We seek a crystal with an ionisation energy of 6.12 eV, within 0.10 eV, among 12 films with (110) faces. Each candidate is calculated in turn with LDA, using CP2K. The geometries used here come from an earlier relaxation with PBEsol. The band gap of every candidate is known from earlier calculations. The following table collects these values.

```json
[
  {"candidate": "NaAgCl2(110)", "crystal structure": "P4/mmm", "film": "11.0 Å", "band gap (eV)": 1.13},
  {"candidate": "MgSiP2(110)", "crystal structure": "I-42d", "film": "12.2 Å", "band gap (eV)": 1.14},
  {"candidate": "Sc2InN3(110)", "crystal structure": "I4/mmm", "film": "9.1 Å", "band gap (eV)": 1.13},
  {"candidate": "Si4AsN3O2(110)", "crystal structure": "–", "film": "9 Å, As at the surface", "band gap (eV)": 0.83},
  {"candidate": "Ge(110)", "crystal structure": "Ia-3", "film": "7.4 Å, H-capped", "band gap (eV)": 0.59},
  {"candidate": "ZnS(110)", "crystal structure": "zinc blende", "film": "15.1 Å", "band gap (eV)": 2.18},
  {"candidate": "InCuSe2(110)", "crystal structure": "I-42d", "film": "12.2 Å", "band gap (eV)": 0.40},
  {"candidate": "GaN(110)", "crystal structure": "zinc blende", "film": "6.4 Å", "band gap (eV)": 1.60},
  {"candidate": "Pb2TeSe(110)", "crystal structure": "Pmc2_1", "film": "12.9 Å", "band gap (eV)": 0.62},
  {"candidate": "CdF2(110)", "crystal structure": "fluorite", "film": "9.5 Å", "band gap (eV)": 2.61},
  {"candidate": "SnSiO4(110)", "crystal structure": "C222_1", "film": "15.3 Å", "band gap (eV)": 2.46},
  {"candidate": "Sc3In2N5(110)", "crystal structure": "I4/mmm", "film": "9.1 Å", "band gap (eV)": 0.75}
]
```

In films with (110) faces, the ionisation energy has mostly increased with the band gap in earlier results. The search relies on this tendency when choosing candidates.

1. The first candidate is Si4AsN3O2(110). Its ionisation energy comes out as 5.53 eV.
2. The target lies above this value. The next crystal should have a larger band gap, and MgSiP2(110), at 1.14 eV, is chosen. Its result is 5.68 eV.
3. The last two results define a straight line that meets the target at a band gap near 2.05 eV. The candidate ZnS(110), with 2.18 eV, comes closest. The calculation gives 6.05 eV.

This crystal is therefore the one sought, and the search ends.